The question here is which of 9 crystals of space group P31m that contain nitrogen has a band gap of 1.35 eV, within 0.20 eV, where the band gap is calculated with PBE in Quantum ESPRESSO one candidate at a time. Each candidate's mean atomic mass is known in advance, as shown in the following table.

\begin{tabular}{lr}
\hline
candidate & mean atomic mass (u) \\
\hline
AlB5N6 & 13.76 \\
B6P5N & 19.48 \\
B6AsP2N3 & 20.31 \\
TiAlN & 29.62 \\
Ga6AsN5 & 46.94 \\
ScAl5N6 & 21.99 \\
Zr3HfNb2C3N3 & 59.67 \\
Mg2ZnSi3N6 & 23.52 \\
ScAl2In3N6 & 43.95 \\
\hline
\end{tabular}

For crystals of space group P31m that contain nitrogen, earlier results suggest that the mean atomic mass and the band gap mostly move in opposite directions, so those with a higher mean atomic mass tend to have a smaller band gap. This guides the choice. The search begins with Ga6AsN5, at 0.84 eV. Because the result is too low, we choose ScAl2In3N6 next, whose mean atomic mass of 43.95 u is lower. Its value is 1.23 eV. With this result the search is complete, as this crystal is the one we set out to find.